**Reaching a chosen volume per atom in CuPd (CsCl type) by adjusting the pressure**

For CuPd (CsCl type), the pressure giving a volume per atom of 12.94 Å³ within 0.04 Å³ is sought through r2SCAN calculations in GPAW. Runs are available at 0, 3, 6 and 12 GPa and at no intermediate values.

A first calculation at 0 GPa returns 13.35 Å³. At this stage the result is too high. It is known that pressure lowers the volume per atom. The search therefore moves to 3 GPa, which yields 13.13 Å³. Linear estimation from the last two points suggests about 5.6 GPa, so 6 GPa is run next, yielding 12.93 Å³. The result agrees with the target of 12.94 Å³ within the tolerance, and the search is complete.